Which of the crystals of space group Pmn2_1 that contain oxygen has the wanted band gap

We look for a crystal among 9 crystals of space group Pmn2_1 that contain oxygen whose band gap is 1.7 eV, to within 0.1 eV. Candidates are calculated one by one with r2SCAN+rVV10 in VASP. For each candidate, the mean nearest-neighbour distance from earlier calculations is as follows.

| candidate | mean nearest-neighbour distance (Å) |
|---|---|
| AlHO2 | 1.354 |
| SnO | 2.124 |
| WMoO6 | 1.776 |
| PbO | 2.225 |
| GeSnO2 | 2.002 |
| CdSnO2 | 2.247 |
| HfSnO4 | 2.062 |
| InHO2 | 1.429 |
| MgZnO2 | 1.962 |

We rely on a trend seen in earlier results for crystals of space group Pmn2_1 that contain oxygen. Those with a larger mean nearest-neighbour distance mostly have a smaller band gap.

1. First we calculate HfSnO4, which gives 3.1 eV.
2. The value is too high, which points to a larger mean nearest-neighbour distance. The next choice, CdSnO2 at 2.247 Å, yields 0.6 eV.
3. A linear estimate from the last two results points to a mean nearest-neighbour distance of about 2.166 Å. The closest candidate left is SnO, at 2.124 Å. It gives 1.6 eV.

So this is the crystal that was looked for, and no further candidates need to be checked.